The aim is to find which of 12 crystals of space group P-4m2 has a mean nearest-neighbour distance of 2.1146 Å, within 0.0300 Å. The mean nearest-neighbour distance is calculated for one candidate at a time with RPBE+D3 in VASP. Each candidate is listed below with its known mean atomic mass.

| candidate | mean atomic mass (u) |
|---|---|
| B2SbAs | 55 |
| GeSnC14 | 22 |
| KLiH2Se2 | 34 |
| InBP2 | 47 |
| GaBP2 | 36 |
| Ga2SbAs | 84 |
| AlInAs2 | 73 |
| Al2SbAs | 63 |
| AlBP2 | 25 |
| In2SbAs | 107 |
| Hg2SeS | 128 |
| InAlSb2 | 96 |

Among crystals of space group P-4m2, a higher mean atomic mass has mostly gone together with a larger mean nearest-neighbour distance in earlier results, and the choice was made accordingly. InAlSb2 is calculated first. Its mean nearest-neighbour distance is 2.7366 Å. The result is too high, so a crystal with a lower mean atomic mass is chosen next: KLiH2Se2, with 34 u. It gives 2.0319 Å. A straight line through the last two results puts the target at a mean atomic mass of about 41 u. Of the crystals left, GaBP2 comes nearest, at 36 u, and gives 2.1162 Å. The result matches the target of 2.1146 Å, so this is the crystal sought. The search took three runs.